# Tuning the in-plane stress of ZrTiO4 (Pmn2_1) by biaxial strain in the (010) plane

This protocol describes a search for the biaxial strain in the (010) plane at which the in-plane stress of ZrTiO4 (Pmn2_1) equals 2.6 GPa within 0.2 GPa. All runs use PBEsol in GPAW. Each run must use one of the settings -1.6, -0.8, +0.8 and +1.6 %. Other settings are not available.

The starting point is -0.8 %, with a result of -1.4 GPa. Known from physics: more stretching needs more tensile stress. With the current value too low, the search moves to +1.6 % and obtains 2.7 GPa. That is close enough to the target, and no further run is needed. For reference, interpolation between the runs gives about +1.541 % for exactly 2.6 GPa.